### Finding the biaxial strain in the (0001) plane that gives ZnBeTeSe (P3m1) a chosen lattice thermal conductivity at 300 K

Using PET-MAD-S 1.6 in UPET, we determine the biaxial strain in the (0001) plane at which ZnBeTeSe (P3m1) attains a lattice thermal conductivity at 300 K of 21.81 W/(m K), to within 0.20 W/(m K). We compute this quantity only at -1.5, -0.75, 0, +0.75 and +1.5 %.

We start at 0 % and obtain 20.20 W/(m K).
This lies below the target, and one point cannot show how the value changes, so a second run follows at -0.75 %. It gives 21.19 W/(m K).
From a linear estimate, the target lies at about -1.22 %. The nearest setting we can use is -1.5 %, and it yields 21.73 W/(m K).
The result meets the tolerance, and no further runs are needed.

The table below lists all runs described above in the order in which we performed them.

```
strain (%)  lattice thermal conductivity at 300 K (W/(m K))
0                                                     20.20
-0.75                                                 21.19
-1.5                                                  21.73
```